One at a time, 14 crystals that contain vanadium are calculated with PET-OMAD-S in UPET 0.3.1 until one has a volume per atom of 9.66 Å³, within 0.20 Å³.

Each candidate comes with a known mean atomic mass, listed below.

| candidate | mean atomic mass (u) |
|---|---|
| HfNb2VN4 (P2/m) | 58.91 |
| ZrTiVN3 (I4mm) | 38.68 |
| Ti2TaVMo2 (Imm2) | 86.59 |
| Ti2NbVSi8 (C222) | 38.69 |
| Ta6VC7 (Immm) | 87.19 |
| TiVB2 (C2/m) | 30.11 |
| TaV (P4/mmm) | 115.95 |
| V3Au (Pm-3n) | 87.45 |
| TiVWSi6 (P2) | 50.13 |
| Ti2VC2N (P-3m1) | 30.78 |
| Ta3VN4 (P-6m2) | 81.23 |
| VInC2 (R3m) | 47.45 |
| Nb2V2CN3 (Cm) | 42.72 |
| TaV2CN2 (Amm2) | 53.81 |

For crystals that contain vanadium, earlier results link a higher mean atomic mass to a larger volume per atom in most cases, which guides the choice of candidate. The first result, for TiVWSi6, is 13.16 Å³. This is more than the target, which points toward a lower mean atomic mass. TiVB2, with 30.11 u, gives 9.57 Å³. That meets the target of 9.66 Å³, and the search stops after two runs.